Question: at which pressure does the band gap of HC2 (P2_1/c) reach 2.142 eV, within 0.010 eV? Calculations with LDA in CP2K answer it. Geometries were not relaxed here. They were taken from a relaxation with r2SCAN+D3(BJ). Runs are available only at 0, 1, 2 and 3 GPa.

Starting at 3 GPa gives 2.080 eV.

The first run used the setting at the end of the range, and its value was too low. Only settings on one side remain. The next run uses 2 GPa and gives 2.141 eV. This is within the tolerance. The search ends.